Search over strain along [111] under uniaxial stress for a target volume per atom of CaRh2O4 (spinel)

Using GPAW with PBE, we change the strain along [111] under uniaxial stress for CaRh2O4 (spinel) until its volume per atom lies within 0.009 Å³ of 12.983 Å³. The available settings are 0, +1.5, +3 and +4.5 %, and no others.

We start at 0 % and obtain 12.919 Å³. The current result is too low. Because stretching a crystal usually gives it more volume, the step goes to +3 %. It gives 13.043 Å³.

The linear estimate from the last two runs is about +1.5 %, so the next run is at +1.5 %, the closest available setting: 12.981 Å³. The result is close enough to 12.983 Å³, and the search ends here.